The question here is which biaxial strain in the (10-10) plane brings the maximum zone-centre phonon frequency without LO shift of Hf (hcp) to 100 cm⁻¹ within 1 cm⁻¹. It is answered with PBEsol calculations in GPAW. The choice is limited to -1.5, -0.75, 0, +0.75 and +1.5 %, because runs were possible only at these settings.

The search begins at +1.5 %, and the result there is 92 cm⁻¹. With the first run at the limit of the range and its value too low, only the settings on the far side were left to try. 0 % came next and gave 107 cm⁻¹. A linear estimate from the last two runs puts the target at about +0.70 %, so the next run is at +0.75 %, the nearest setting available. It gives 99 cm⁻¹. The result lies close enough to 100 cm⁻¹ to count as a match, and the search stopped here.

The table below lists all runs described above, in the order in which they were made.

```
strain (%)  max. phonon at Γ, no LO shift (cm⁻¹)
1.5                                           92
0                                            107
0.75                                          99
```